## Matching a set transverse strain for LaCu3Pt2 (P6/mmm) by varying the strain along [1-100] under uniaxial stress

The transverse strain of LaCu3Pt2 (P6/mmm) is calculated at several values of strain along [1-100] under uniaxial stress with PET-OMat-S in UPET, until it reaches −0.49 % to within 0.05 %. The settings open to calculation are limited to -1.6, -0.8, +0.8 and +1.6 %.

The search begins at +0.8 %, which gives −0.26 %. At this stage the result is too high. It is known that a crystal that is stretched in one direction usually shrinks across it, so the search moved to +1.6 %, which gave −0.52 %.

This meets the target within the tolerance, so the search is complete after two runs. An interpolation between the runs puts the point of exactly −0.49 % at roughly +1.508 %.